Among 13 point defects in crystals that contain platinum, we look for a change in volume per atom of −4.0 % within 0.2 %, computing each candidate with r2SCAN+D3(BJ) in the unnamed plane-wave code. We take the distance to the site's neighbours of each candidate from earlier calculations and collect it in the table below.

| candidate | crystal structure | defect | mean distance to neighbours (Å) |
|---|---|---|---|
| Pt2Sn3S10 | C2/m | As-doped, cell of 45 atoms | 2.6487 |
| Pt4Te7S | P3m1 | Bi-doped, cell of 36 atoms | 2.7581 |
| HfPtTe2Se2 | P3m1 | Bi-doped, cell of 24 atoms | 2.7228 |
| PtSnSeS3 | P3m1 | As-doped, −0.8% biaxial strain in the (0001) plane, cell of 24 atoms | 2.6928 |
| PtS2 | CdI2 type | 11.1% V | 2.3992 |
| TaPt3Se4S4 | P3m1 | Te-doped, cell of 36 atoms | 2.8324 |
| Pt5Te2Se8 | P3m1 | I-doped, cell of 60 atoms | 2.7309 |
| PtSe2 | CdI2 type | 5.56% Mg | 2.6404 |
| TiPt2SnSe8 | P3m1 | Ga-doped, cell of 48 atoms | 2.5952 |
| PtSnS4 | P-3m1 | 11.1% In, +2% biaxial strain in the (0001) plane | 2.6208 |
| Pt2TeSe2S | P3m1 | 11.1% Cl | 2.5521 |
| TiPt3Se7S | Pm | P-doped, cell of 24 atoms | 2.3605 |
| PdPt5Se12 | C2/m | Br-doped, cell of 36 atoms | 2.7091 |

For point defects in crystals that contain platinum, earlier results link a larger distance to the site's neighbours with a larger change in volume per atom in most cases. The next choice relies on this. The first candidate is Pt2TeSe2S with 11.1% Cl, and its change in volume per atom comes out as 0.0 %. Too high. Next comes P-doped TiPt3Se7S, with a smaller distance to the site's neighbours of 2.3605 Å. We obtain −4.1 %. This crystal matches the target of −4.0 %, and the search stops after two runs.